# The shear strain between [100] and [001] that gives Al3Ga3AsP5 (P1) a chosen band gap

Runs with PBE in VASP 6.6.1 determine the shear strain between [100] and [001] at which Al3Ga3AsP5 (P1) has a band gap of 1.42 eV, within 0.02 eV. Only the settings 0, +1.5, +3 and +4.5 % are available for this search.

Starting at 0 %, the calculation gives 1.53 eV. The first result, from a setting at the end of the range, lies above the target. The remaining settings all lie on one side, and the search picks +3 % from them. This run returns 1.32 eV.

By a linear estimate from the last two runs, the target lies at about +1.6 %. At the nearest setting, +1.5 %, the result is 1.43 eV. This meets the target of 1.42 eV within the tolerance, so no further run follows.